Of 8 crystals of space group P-4m2, I want the one whose elastic constant C11 is 124.12 GPa, within 2.00 GPa. Calculations with GFN1-xTB in tblite are done for one candidate at a time.

Earlier calculations already give the mean nearest-neighbour distance for every candidate. These values are collected in the following table.

| candidate | mean nearest-neighbour distance (Å) |
|---|---|
| Be4Te3Se | 2.353 |
| Si14GeSn | 2.427 |
| HfTi3S8 | 2.472 |
| AlGaIn2P4 | 2.447 |
| Ga3AlAs4 | 2.468 |
| In3AsP2 | 2.591 |
| GaInAsP | 2.490 |
| AlIn5P6 | 2.533 |

Among crystals of space group P-4m2, the mean nearest-neighbour distance and the elastic constant C11 have mostly moved in opposite directions in earlier results: where the mean nearest-neighbour distance is larger, the elastic constant C11 is usually lower. The search uses this as a guide.

The first candidate is Be4Te3Se, and its elastic constant C11 comes out as 176.00 GPa. The result is above the target. I turn to a crystal with a larger mean nearest-neighbour distance, GaInAsP (2.490 Å), which gives 105.63 GPa. The last two results, on a straight line, call for a mean nearest-neighbour distance near 2.454 Å. AlGaIn2P4 comes closest with 2.447 Å and gives 120.03 GPa. A linear estimate from the last two results gives a mean nearest-neighbour distance of about 2.435 Å. The closest remaining candidate is Si14GeSn (2.427 Å). Its result is 142.97 GPa. Summary after four runs: the search found no crystal. With 124.12 GPa as the target, the search rule and the results in hand place the wanted mean nearest-neighbour distance between 2.427 Å and 2.447 Å, and no remaining candidate has a value there. The closest result was 120.03 GPa, for AlGaIn2P4.